The aim is to find the biaxial strain in the (001) plane for which Mn3GaFe3Ge (P4mm) has a mean nearest-neighbour distance of 2.554 Å, with a tolerance of 0.001 Å. Each run is a calculation with MACE-MPA-0 in MACE 0.3.16. Results can be looked up for the settings 0, +0.75, +1.5 and +2.25 %, but not for any intermediate setting.

At 0 %, the first run gives 2.559 Å.

The first run was made at an extreme setting, and the result was above the target. Only one side of the range is left to try. With +1.5 % the value is 2.554 Å.

With this result the target of 2.554 Å is met, and the search ends.